# Strain along [0001] under uniaxial stress and the mean nearest-neighbour distance of Al4C3 (R-3m)

This section determines, by MACE-MPA-0 calculations in MACE 0.3.16, the strain along [0001] under uniaxial stress for which the mean nearest-neighbour distance of Al4C3 (R-3m) is 1.9892 Å, within 0.0006 Å. Calculations can be carried out only at the following settings: 0, +1, +2 and +3 %.

The first run, at +2 %, gives 1.9874 Å. At this stage the result was too low. It is known that stretching a crystal usually moves its atoms apart. Accordingly, the search moved to +3 %, where the calculated value was 1.9905 Å. No setting was found. The results for +2 % and +3 % enclose the target of 1.9892 Å without either lying within the tolerance. A straight line between them meets the target at about +2.6 %. Of the two, +3 % gives the nearer value, 1.9905 Å.